For ZrHf3O8 (P-42m), the aim is to locate the biaxial strain in the (001) plane at which the minimum direct gap equals 4.58 eV within 0.02 eV. The runs below were done with PW91 in GPAW. Structural relaxation was done separately, with PBEsol, prior to the calculations reported here. For this question the available runs cover -1, 0, +1 and +2 % only.

The search begins at 0 %, where the result is 4.51 eV. The value lies below the target. With only one point it is unclear in which direction to move, so the next run is at −1 %. It gives 4.57 eV. The result lies within the allowed deviation from the target, so the search ends after two runs.